A minimum direct gap of 3.566 eV, within 0.100 eV, was sought among 12 crystals that contain indium by calculating one candidate at a time with revTPSS in VASP. The crystal structures had previously been relaxed with PBEsol.

For all candidates, the mean atomic mass is known in advance, as listed below.

```
candidate,mean atomic mass (u)
InCuO2 (P6_3/mmc),53
YScInN3 (Imm2),48
NaInCl4 (R-3m),47
Al2GaInSe6 (R3),71
AlInO3 (R32),38
LiInSe2 (R-3m),70
AlIn2Sb3 (Imm2),104
Sc3AlIn2N6 (P3m1),40
ScAl2InO6 (R3),31
In4SbP3 (I-42m),84
AlGaIn2N4 (Pm),48
In2CdSe4 (P-42m),94
```

In the search, use was made of the tendency, seen in earlier results for crystals that contain indium, of a higher mean atomic mass to go mostly with a smaller minimum direct gap.

A value of 1.552 eV was obtained for the first candidate, YScInN3. As the value fell short of the target, ScAl2InO6, whose mean atomic mass is lower at 31 u, was calculated next and gave 3.606 eV. Since the result corresponds to the target of 3.566 eV, this crystal was taken as the one sought.